### Which of the crystals of space group R-3m meets the volume per atom requirement

We calculate the volume per atom of 14 crystals of space group R-3m one by one with PET-OMat-S in UPET 0.3.1 until one lands within 0.7 Å³ of 11.0 Å³.

The following table gives the mean atomic mass of every candidate.

| candidate | mean atomic mass (u) |
|---|---|
| LaScH4 | 31.3 |
| PtSnO2 | 86.4 |
| CuAu3I4 | 145.3 |
| Ti6NbN7 | 34.2 |
| K4PtMoF12 | 37.5 |
| VMoN2 | 43.7 |
| Li3Fe3PdO8 | 28.2 |
| Sc3GaN4 | 32.6 |
| Pb5TeS4 | 129.2 |
| Zr2Hf3N5 | 78.8 |
| Nb2Ni3Ag | 78.3 |
| CrPd3 | 92.8 |
| Fe2Co3Ni3 | 58.1 |
| ZnAl4 | 34.7 |

Within crystals of space group R-3m, a higher mean atomic mass mostly means a larger volume per atom, as earlier results show. This trend steers the selection.

Starting with VMoN2, we obtain 9.5 Å³. The result falls short of the target. We move to a higher mean atomic mass and take Fe2Co3Ni3 (58.1 u), which yields 11.2 Å³. Fe2Co3Ni3 lands at 11.2 Å³, within tolerance, and ends the search after two runs.